At which biaxial strain in the (001) plane does CaSn3 (Cu3Au type) reach a density of 6.46 g/cm³, within 0.01 g/cm³? We determine this by PBEsol calculations with Quantum ESPRESSO. In this protocol, the allowed settings are fixed to -1.5, -0.75, 0, +0.75 and +1.5 %. Intermediate settings cannot be run.

The starting point is 0 %, with a result of 6.41 g/cm³.

Known from physics: stretching a crystal usually lowers its density. With the current value too low, the search moves to −0.75 % and obtains 6.46 g/cm³.

The target is reached within the tolerance after two runs, and the search is complete.